# Finding the share of Al replaced by Si at which Al2Ru (Fddd) reaches a given lattice parameter a

Runs with r2SCAN in the unnamed plane-wave code were made to find the share of Al replaced by Si at which Al2Ru (Fddd) had a lattice parameter a of 4.665 Å, within 0.010 Å. Runs were possible only at the following settings: 0, 3.12, 6.25 and 25 %.

The first run, at 0 %, gave 4.706 Å.

A value that was too high came from the first run, which had used the setting at the end of the range. The search therefore continued with 6.25 % on the only side left, and this run gave 4.693 Å.

The last two runs, joined by a straight line, pointed to about 19.7 %. At 25 %, the closest available setting, the result was 4.641 Å.

The search ended without a setting that met the tolerance. The target of 4.665 Å lay between the results for the neighbouring settings 6.25 % and 25 %, but neither was close enough. The closer of the two was 25 %, with 4.641 Å. A straight line between the two results reached the target at about 16.3 %.